# Strain along [100] under uniaxial stress as a control on the uniaxial stress of In3Cu4Sn (Pmm2)

For In3Cu4Sn (Pmm2), we search for the strain along [100] under uniaxial stress that yields a uniaxial stress of 1.00 GPa within 0.09 GPa, running PET-OMat-S calculations in UPET. Runs are available at -2, -1, +1 and +2 % and at no other settings.

A first run at -1 % returns -0.51 GPa. The current result is too low, and more stretching needs more tensile stress. The next run therefore uses +1 % and yields 0.60 GPa. Drawing a straight line through the two latest results puts the target near +1.7 %. At +2 %, the closest setting on offer, the result is 1.01 GPa. This meets the target of 1.00 GPa within the tolerance, so no further runs are needed.